We are looking among 8 crystals that contain oxygen for one with a band gap of 1.291 eV, to within 0.100 eV. Each candidate is calculated separately with PBE in CP2K. Earlier calculations give the formation energy for each candidate, as listed below.

```
candidate          formation energy (eV/atom)
Zr2GeO6 (I4/mmm)                       −2.473
TiSiO4 (P321)                          −2.837
GeSnO4 (P-4m2)                         −1.209
Sr2TaGaO6 (Fm-3m)                      −2.801
Li2NbVO6 (R3)                          −2.411
Rh2O3 (R-3c)                           −0.653
CuAg3O2 (R-3m)                         −0.172
Li2NbBiO6 (R32)                        −1.861
```

For crystals that contain oxygen, earlier results show a band gap that is mostly smaller where the formation energy is higher. We let this guide which candidate to try.

1. We start with GeSnO4, which gives 0.483 eV.
2. Below target, so we go to Li2NbBiO6, whose formation energy is lower at −1.861 eV/atom. Result: 1.360 eV.

This is within the tolerance, so the search ends with this crystal after two runs.